Dependence of the band gap of GeSnSeS3 (Ima2) on biaxial strain in the (001) plane

At which biaxial strain in the (001) plane does the band gap of GeSnSeS3 (Ima2) come to 0.41 eV, within 0.01 eV? This is determined from r2SCAN+D3(BJ) calculations carried out in GPAW 26.7.0. The crystal structures used here had previously been relaxed with r2SCAN. Runs can be performed at -1.5, 0, +1.5 and +3 % and at no other settings.

At 0 %, the first calculation yields 0.36 eV. The value falls short of the target. Since one run does not indicate the direction of change, a second calculation is made at +3 %. It gives 0.20 eV. From a linear estimate based on the last two runs, the target lies at about -0.9 %. The next run is therefore made at -1.5 %, the nearest available setting, and gives 0.41 eV. The result is within the tolerance, so the search is complete after three runs.